Picking a crystal from crystals that contain gallium to match a set band gap

Problem: which of 10 crystals that contain gallium has a band gap of 0.34 eV, within 0.03 eV? I calculate the band gap with PBE in GPAW 26.7.0, one candidate at a time. The geometries come from a prior relaxation with PBEsol. I use the known mean atomic mass of the candidates, given in the following table.

| candidate | structure | mean atomic mass (u) |
|---|---|---|
| GaIn3Sb2P2 | Fmm2 | 90 |
| AlGa5In2As8 | I-4m2 | 75 |
| YScGaN3 | I4mm | 41 |
| GaInCu2Te4 | I-4 | 103 |
| AlGaIn4N6 | Pc | 53 |
| Al2GaNi2 | P3m1 | 48 |
| Sr2NbGaN4 | P4mm | 49 |
| Ga2In2SiO8 | C2/m | 40 |
| AlGa2In3N6 | Cm | 50 |
| AlGa7As6P2 | R3 | 64 |

I choose using a trend from earlier results for crystals that contain gallium: where the mean atomic mass is higher, the band gap is mostly smaller.

I start with GaIn3Sb2P2, whose band gap comes out as 0.00 eV.

The value is too low, so the next candidate is AlGa5In2As8, with a lower mean atomic mass of 75 u. It yields 0.33 eV.

This crystal is the answer, and I need no further candidates.